At which share of Pd replaced by Ag does the lattice parameter a of Pd (fcc) come to 3.9130 Å, within 0.0010 Å? We answered this with PET-MAD-S 1.6 calculations in UPET. Only 0, 3.7, 6.25 and 12.5 % are available as settings for the runs.

The run at 0 % gives 3.9053 Å. The result of the first run was too low. That run used a setting at the end of the range, so only one side was left to search. With 6.25 %, the value was 3.9202 Å.

A straight line through the last two runs points to about 3.2 %. The run at 3.7 %, the nearest setting, gives 3.9133 Å. The target was 3.9130 Å, and this result is within the tolerance. The search ended after three runs.